**Share of As replaced by P as a control on the Young's modulus of LiZnAs (half-Heusler)**

The task was to find the share of As replaced by P that brought the Young's modulus of LiZnAs (half-Heusler) to 97.18 GPa, within 1.00 GPa. Calculations were done with PBE in the unnamed plane-wave code. Only the settings 0, 25, 50, 75 and 100 % were accessible to the calculations.

At 75 %, the first result was 114.39 GPa. As the value was too high and the direction unclear, we made a second run at 100 %. The result was 121.05 GPa. A straight line through the last two runs reached the target at about 10 %. The nearest available setting was 0 %, which gave 96.87 GPa. This met the target: at 0 %, the result was 96.87 GPa, reached in three runs.